### Screening films that contain tin for a target surface energy

This memo tracks a search over 13 films that contain tin. Target surface energy: 0.266 J/m², within 0.040 J/m². Runs use PBE in GPAW, one crystal at a time. Earlier runs already give the mean nearest-neighbour distance for all candidates. See the table.

```
candidate,crystal structure,film,mean nearest-neighbour distance (Å)
Li2AgSn(110),Heusler,6.9 Å,2.7656
ScSnSe2I(100),I-4m2,6.8 Å,2.7033
TiSnTe4(110),Imma,5.7 Å,2.7194
MgSnPb4S6(110),P2/m,10.8 Å,2.6919
SnSiO4(100),I-4,5.3 Å,1.7171
Cs2SnI6(111),Fm-3m,7.0 Å,3.1544
CdSnTe2(11-20),R-3m,4.4 Å,2.8457
SnPbSe2(11-20),R-3m,6.5 Å,2.9383
Si2Ge2SnC(010),Cm,3.7 Å,2.0698
SnPbTe2(11-20),R-3m,9.2 Å,3.0135
SnO2(100),rutile,12.1 Å,2.0578
SnGeSiC(11-20),P3m1,3.8 Å,2.0077
HfSnO4(001),P2/c,10.6 Å,2.0654
```

Guide for the choice: among films that contain tin, a larger mean nearest-neighbour distance has mostly come with a lower surface energy in earlier results.

Start: TiSnTe4(110), with a surface energy of 0.145 J/m².

The value falls short. A crystal with a smaller mean nearest-neighbour distance should help. ScSnSe2I(100), at 2.7033 Å, gives 0.257 J/m².

The target was 0.266 J/m². This crystal meets it, so the search stops.